## Setting the mean nearest-neighbour distance of TiAl2 (Cmmm) by variation of shear strain between [010] and [100]

Calculations (MACE-MPA-0, MACE) are used to find at which shear strain between [010] and [100] the mean nearest-neighbour distance of TiAl2 (Cmmm) equals 2.667 Å, to within 0.003 Å. The available settings are limited to 0, +1.8, +3.6 and +5.4 %.

A first run at 0 % gives 2.721 Å.
With the first value too high and the first setting already at the edge of the range, all remaining candidates lie on one side. The run at +3.6 % followed, giving 2.686 Å.
By a straight line through the two latest results, the target lies at about +5.6 %. The run at +5.4 %, nearest to it, gives 2.669 Å.
This meets the target of 2.667 Å within the tolerance. No further runs were made.